## Selecting among crystals that contain titanium by Young's modulus

The aim is to find, among 13 crystals that contain titanium, one whose Young's modulus equals 38.05 GPa within 9.00 GPa. Candidates are calculated one at a time with MACE-MPA-0+D3(BJ), using MACE. Earlier calculations provide the formation energy of each candidate, listed as follows.

| candidate | structure | formation energy (eV/atom) |
|---|---|---|
| BaTi2PbO6 | Fm-3m | −2.92 |
| SrTi2B2O7 | R32 | −2.81 |
| TiSiO4 | I4_1md | −3.00 |
| Sr2TiSnO6 | Fm-3m | −2.94 |
| SrTi2SnO6 | Fm-3m | −2.91 |
| TiZnAs2S8 | C2 | −0.45 |
| TiSi2SnO8 | C2 | −2.62 |
| MgTiO3 | C2/m | −3.12 |
| ZrTiZn2O6 | C2/m | −2.58 |
| TiSi2GeN4O2 | P1 | −1.48 |
| BaSrZrTiO6 | I-4 | −3.40 |
| ScTiO3 | Pmn2_1 | −3.33 |
| HfTiGe2O8 | I-4 | −2.64 |

Earlier results for crystals that contain titanium show that those with a higher formation energy mostly have a lower Young's modulus. This guides the choice of candidates.

The calculation begins with BaTi2PbO6 and yields 253.97 GPa.

To lower the result, we select TiSi2GeN4O2, with a higher formation energy of −1.48 eV/atom. Its value is 110.44 GPa.

The linear estimate from the last two results places the target near a formation energy of −0.75 eV/atom. The closest remaining candidate is TiZnAs2S8, at −0.45 eV/atom, which yields 36.86 GPa.

It is the crystal that was looked for, and the search ends here.